Using PBEsol in CP2K, the maximum zone-centre phonon frequency without LO shift was calculated for one candidate at a time, to find which of 8 crystals of two elements reaches 170.75 cm⁻¹, within 10.00 cm⁻¹.

The volume per atom of each candidate is known from earlier calculations and listed below.

```
candidate,structure,volume per atom (Å³)
Li3Bi,Fm-3m,18.97
Ta2Ag,Fmmm,17.31
BaSn3,Cu3Au type,30.52
Al2Pt,antifluorite,17.24
TaB2,P6/mmm,9.01
V3W,Fm-3m,13.62
SnO2,fluorite,11.60
TaGe2,I4/mmm,16.26
```

Among crystals of two elements, a larger volume per atom has mostly gone with a lower maximum zone-centre phonon frequency without LO shift in earlier results, and the search uses this.

First in line is V3W. Its maximum zone-centre phonon frequency without LO shift is 289.44 cm⁻¹. That is too high, so a crystal with a larger volume per atom comes next: Ta2Ag, with a volume per atom of 17.31 Å³. It gives 177.15 cm⁻¹. The search is finished: this is the crystal that was sought, found after two runs.